Searching crystals of space group Cm for a target longitudinal speed of sound

Using GFN1-xTB in tblite, candidates from 8 crystals of space group Cm are calculated one after the other until one has a longitudinal speed of sound within 0.070 km/s of 5.409 km/s. Candidates and their known mean atomic mass:

```
candidate,mean atomic mass (u)
Ga4InAs2P3,64
Si4PbC5,38
Al5As2P3,38
Al6AsP5,33
Al7Ga2As6P3,48
Si4Ge5Sn2C,60
Ga4SbAsP2,67
Al5AsP4,33
```

Guiding the choice: in earlier results for crystals of space group Cm, those with a higher mean atomic mass mostly had a lower longitudinal speed of sound. Starting with Ga4SbAsP2, the result is 4.769 km/s. Below target, so the next pick is Si4Ge5Sn2C, whose mean atomic mass, 60 u, is lower. Result: 5.147 km/s. With the value too low, Si4PbC5 comes next for its lower mean atomic mass of 38 u, and it gives 8.100 km/s. Above target, so the next pick is Al7Ga2As6P3, whose mean atomic mass, 48 u, is higher. Result: 5.429 km/s. This is the crystal we were looking for, so the search stops here.